The question is which of 11 crystals of space group I-4m2 has a minimum direct gap of 3.33 eV, within 0.07 eV. The minimum direct gap is calculated for one candidate at a time with LDA in GPAW. All structures used here come from an earlier relaxation with PBEsol.

For each candidate, the known mean atomic mass is given in the following table.

```
candidate  mean atomic mass (u)
AlIn2P3                    58.3
AlGa2SbP2                  58.4
Mg3Te2S                    60.0
MgHg2S3                    86.9
AlGa2P2N                   40.4
MgCd2S3                    57.6
BaSrCu4O4                  54.3
Ga3As2P                    65.0
ZrSiO4                     30.6
MgZn2O3                    33.8
MgZn2S3                    41.9
```

Earlier results show that, for crystals of space group I-4m2, those with a higher mean atomic mass mostly have a smaller minimum direct gap. The choice of candidates follows this. The first candidate, MgHg2S3, gives 0.43 eV. That is too low, so the next candidate should have a lower mean atomic mass: ZrSiO4, with 30.6 u. It gives 3.30 eV. So this is the one, and the search ends after two runs.